# Finding a target elastic constant C12 among crystals of four elements

Calculations with MACE-MPA-0 in MACE, done one candidate at a time, were used to find which of 10 crystals of four elements has an elastic constant C12 of 21.2 GPa, within 5.0 GPa. For reference, here is the volume per atom of every candidate, taken from earlier calculations:

```
candidate    structure  volume per atom (Å³)
NbAlCd2S6           R3                21.230
LuTiSeO6          P312                12.007
YAgPt2O4        I4/mmm                13.515
CdGeTeSe           R3m                26.734
Na2Li4InSb        R-3m                20.968
Mn2GaCo4Sn        R-3m                12.656
HfCo6Si3Ge3      P-6m2                12.649
Zr2HfTiSe8       P-42m                23.680
TiAl2BiO6           R3                10.716
GdTiSO2         P4/mmm                14.690
```

The choice is guided by earlier results for crystals of four elements, where a larger volume per atom mostly came with a lower elastic constant C12.

YAgPt2O4 first: 169.5 GPa. Since the value is too high, a larger volume per atom is needed. CdGeTeSe, with 26.734 Å³, gives 21.9 GPa. That is close enough to 21.2 GPa to be within the tolerance, so this crystal is the one sought.